Using PBEsol in CP2K, candidates from 11 crystals of three elements are calculated one after the other until one has a band gap within 0.080 eV of 0.775 eV. For the structures, a prior r2SCAN+D3(BJ) relaxation was used. The mean atomic mass of each candidate is already known and is listed below.

```
candidate         mean atomic mass (u)
Nb3ReSe8 (Cm)                    91.39
Hg2TeO4 (P2/c)                   84.68
W4Se5S3 (Cm)                    102.20
PtSnS4 (P3m1)                    73.67
TeH3C4 (P2_1/c)                  22.33
MgTiO3 (P4mm)                    24.03
ZnGeO3 (R3m)                     37.20
PtSnTe4 (P3m1)                  137.36
AlPTe4 (I222)                    94.73
Au5HBr4 (I4/mmm)                130.55
MgGeO3 (P4mm)                    28.99
```

Among crystals of three elements, a higher mean atomic mass has mostly gone with a smaller band gap in earlier results, so the choice is made with that in mind.

The search starts with TeH3C4, whose band gap comes out at 1.898 eV. Too high. Next is PtSnS4, which has a higher mean atomic mass (73.67 u), giving 0.746 eV. This is the crystal we were looking for, so the search stops here.